Using SevenNet-l3i5 in SevenNet 0.13.0, we determine at which share of Pt replaced by Au the transverse speed of sound of Pt (fcc) comes to 1.487 km/s, within 0.030 km/s. Keep in mind that runs exist only for 0, 12.5, 50, 75 and 100 %, so the answer must be one of these settings.

The search starts at 12.5 %, and the value there is 1.573 km/s. Since the result is too high and a single run gives no direction, the next calculation is at 50 %. The result is 1.428 km/s. The target of 1.487 km/s lies between the results for 12.5 % and 50 %, which are neighbouring settings, but neither result is within the tolerance. The closer of the two is 50 %, at 1.428 km/s. A straight line between the two results reaches the target at about 35 %.